**Finding the share of Sb replaced by As that gives AlGa2InSb4 (Pm) a chosen mean nearest-neighbour distance**

Problem: find the share of Sb replaced by As for which the calculated mean nearest-neighbour distance of AlGa2InSb4 (Pm) lies within 0.0100 Å of 2.5886 Å. Method: PBEsol, in VASP. Only the following settings are available for runs: 0, 25, 50, 75 and 100 %.

We begin at 100 % and obtain 2.4698 Å. An initial calculation at the limit of the range gave a value below the target. Only settings in one direction are therefore left, and 50 % follows with 2.5417 Å.

The linear estimate from the last two runs is about 17 %. The nearest setting we can use is 25 %, and it yields 2.5940 Å. That is within the tolerance, and the search is complete.